# Tuning the band gap of S (P3_121) by biaxial strain in the (0001) plane

The biaxial strain in the (0001) plane is sought at which S (P3_121) has a band gap of 1.998 eV, with a tolerance of 0.008 eV. Calculations with PBE+D3(BJ) in VASP decide the question. Calculations are available only at the following settings: 0, +0.75, +1.5 and +2.25 %.

At 0 % the calculation yields 1.840 eV. An extreme setting was used first and gave a value below the target. The search is thus confined to the settings on the opposite side, of which +0.75 % is taken next. It yields 1.893 eV. A straight line through the two most recent runs puts the target at roughly +2.24 %. The next run uses +2.25 %, the closest possible setting, and yields 1.993 eV. The tolerance is met, and no further runs are needed. The search took three runs.